One at a time, 11 crystals that contain silver are calculated with PET-OMat-S in UPET until one has a bulk modulus of 61.35 GPa, within 4.00 GPa. Earlier calculations give the formation energy of each candidate, as listed below.

\begin{tabular}{lr}
\hline
candidate & formation energy (eV/atom) \\
\hline
Ca3Ag3SbAs2 (P-62m) & -0.751 \\
MgCuAgSiSe4 (I-4) & -0.514 \\
Ag4SiGeS6 (P1) & -0.302 \\
Ag2Pt2WMo3 (Pmm2) & 0.150 \\
CuAgSn2 (P-6m2) & 0.013 \\
Co2AgSn (Heusler) & 0.205 \\
TaCu2AgTe2S2 (P2) & -0.445 \\
LiCdAgSiSe4 (I-4) & -0.598 \\
NiCuAg (P3m1) & 0.171 \\
Mg2CoAg (P4/mmm) & -0.019 \\
InAgAu2Sn4 (P2/m) & -0.059 \\
\hline
\end{tabular}

Earlier results suggest a rule for crystals that contain silver. Those with a higher formation energy mostly show a higher bulk modulus, and the next candidate is picked accordingly.

First candidate: InAgAu2Sn4. It gives 48.71 GPa. Since the value is too low, CuAgSn2 is chosen for its higher formation energy of 0.013 eV/atom. Its result is 60.09 GPa. The crystal matches the target of 61.35 GPa, so no further crystals need checking.